Zn3CdTeSe3 (Pmm2): finding the share of Se replaced by S that gives the wanted mean nearest-neighbour distance

The question here is which share of Se replaced by S brings the mean nearest-neighbour distance of Zn3CdTeSe3 (Pmm2) to 2.451 Å, within 0.004 Å. I ran Stillinger-Weber in LAMMPS to find it. The available runs cover 0, 33.3, 66.7, 83.3 and 100 % and nothing in between.

My first calculation is at 83.3 %. It gives 2.441 Å. That is too low, and one run does not tell me which way to go, so I try 100 % next. It gives 2.430 Å. A straight line through the last two runs reaches the target at about 68 %. The nearest setting available is 66.7 %, which gives 2.451 Å. That is within the tolerance, so I ended the search here after three runs.

Below is the full set of runs mentioned above, from first to last.

\begin{tabular}{lr}
\hline
share replaced (\%) & mean nearest-neighbour distance (Å) \\
\hline
83.3 & 2.441 \\
100 & 2.430 \\
66.7 & 2.451 \\
\hline
\end{tabular}